The question was which of 12 crystals of space group I-42m that contain tellurium would reach a density of 5.99 g/cm³, to within 0.07 g/cm³. To answer it, the density was calculated for one candidate after another with r2SCAN, using the unnamed plane-wave code. For all candidates, the mean atomic mass was already available, as shown in the table.

```json
[
  {"candidate": "MgAg2GeTe4", "mean atomic mass (u)": 103},
  {"candidate": "Al2CuAgTe4", "mean atomic mass (u)": 92},
  {"candidate": "Mg2AlAuTe4", "mean atomic mass (u)": 98},
  {"candidate": "Zn2AlAuTe4", "mean atomic mass (u)": 108},
  {"candidate": "GaAgHg2Te4", "mean atomic mass (u)": 136},
  {"candidate": "CdCu2SiTe4", "mean atomic mass (u)": 97},
  {"candidate": "K2AlInTe4", "mean atomic mass (u)": 91},
  {"candidate": "Mg2GaAgTe4", "mean atomic mass (u)": 92},
  {"candidate": "CdCu2SnTe4", "mean atomic mass (u)": 109},
  {"candidate": "CdCu2GeTe4", "mean atomic mass (u)": 103},
  {"candidate": "Mg2ZnHgTe4", "mean atomic mass (u)": 103},
  {"candidate": "Ca2AlAgTe4", "mean atomic mass (u)": 91}
]
```

Since earlier results for crystals of space group I-42m that contain tellurium mostly paired a higher mean atomic mass with a higher density, this was used to decide which candidate to try.

The first calculation was for Mg2GaAgTe4, and the result was 4.74 g/cm³.

The value was too low. The next candidate therefore had a higher mean atomic mass: CdCu2SnTe4, with 109 u, which gave 5.96 g/cm³.

The result for CdCu2SnTe4 was 5.96 g/cm³, which met the target of 5.99 g/cm³. The search took two runs.